The aim is to find the thickness of a film with (110) faces that brings the electron affinity of ZnSe (zinc blende) to 4.606 eV within 0.020 eV. We calculate this with LDA in GPAW 26.7.0. All crystal structures are relaxed beforehand with PBE. We compute this quantity only at 6.1, 10.1, 14.2 and 18.3 Å.

The first run, at 14.2 Å, gives 4.516 eV. Being too low, this result needs a second run to indicate the direction. At 6.1 Å, we obtain 4.191 eV. The last step goes the wrong way, so we move to 18.3 Å, on the other side, which gives 4.610 eV. The result meets the tolerance, and no further runs are needed.